Which of the films that contain antimony reaches a target ionisation energy

Which of 10 films that contain antimony has an ionisation energy of 4.5 eV, within 0.1 eV? The ionisation energy is calculated for one candidate at a time, with PBE in GPAW 26.7.0. Structural relaxation was done beforehand, with r2SCAN.

Below, the band gap of each candidate is given as found in earlier calculations.

```
candidate        crystal structure                    film  band gap (eV)
Al2SbAs(110)                     –  9 Å, As at the surface           0.92
AlInSbP(11-20)                 R3m                   6.4 Å           0.46
PbSbAsO6(11-20)               P312                   7.8 Å           2.56
KCdSb(100)                  P4/nmm                  19.2 Å           0.30
Al2GaSb2As(010)               Imm2                  19.1 Å           0.53
CsSbF6(11-20)                  R-3                  11.3 Å           5.50
InSb(10-10)               wurtzite                  15.9 Å           0.37
AlSb(110)              zinc blende                   8.7 Å           0.84
In3SbP2(010)                  Imm2                  19.3 Å           0.33
Al2SbP(110)                      –   9 Å, P at the surface           0.77
```

Earlier results for films that contain antimony show that those with a larger band gap mostly have a higher ionisation energy. This guides the choice of candidates.

Calculating AlInSbP(11-20) first gives an ionisation energy of 5.1 eV. Since the value is too high, we turn to KCdSb(100), with a smaller band gap of 0.30 eV. The result is 3.2 eV. This is too low, so a crystal with a larger band gap is tried next: InSb(10-10), whose band gap is 0.37 eV. It gives 4.5 eV. This crystal meets the target within the tolerance, which ends the search after three runs.